## Finding the biaxial strain in the (010) plane that gives BaZrS3 (Pnma) a set band gap

At which biaxial strain in the (010) plane does the band gap of BaZrS3 (Pnma) come to 1.90 eV, within 0.02 eV? We find out with GLLB-SC in GPAW. We take the structures as relaxed with PBEsol. Our data set gives results at -3, -1.5, 0, +1.5 and +3 % only.

We begin with +3 %. This gives 2.29 eV. The first run used a setting at one end of the range and gave a value that is too high. Only settings on one side remain. The next run therefore uses 0 %, which gives 2.24 eV. The change helps, but too little. The next run goes further, to −3 %, and yields 1.90 eV. This meets the target of 1.90 eV. The search ends.